Search among crystals of three elements for a target reflectance at 589 nm

I looked for a crystal among 8 crystals of three elements with a reflectance at 589 nm of 49.01 %, within 2.00 %, calculating the reflectance at 589 nm for one candidate at a time with r2SCAN in VASP 6.6.1. The band gap of each candidate is known from earlier calculations and is listed below.

| candidate | structure | band gap (eV) |
|---|---|---|
| Mn4Ga5Ni | P4/mmm | 0.00 |
| MgAs2P2 | P2_1/c | 0.41 |
| CuAsN2 | C2 | 0.00 |
| Li2AlRh | F-43m | 0.00 |
| TiGeO3 | cubic perovskite | 2.38 |
| Cu3Au2Sn | C2 | 0.00 |
| VAuO3 | R-3 | 0.69 |
| NaNbO3 | P4mm | 2.16 |

In earlier results for crystals of three elements, the ones whose band gap is larger mostly have a reflectance at 589 nm that is lower. This trend, which I apply only within crystals of three elements, guided the choice.

For the first candidate, VAuO3, the calculation gives 38.66 %. Because this is too low, I picked Mn4Ga5Ni next, with a smaller band gap (0.00 eV). The calculation yields 49.66 %. This crystal is therefore the one I was looking for.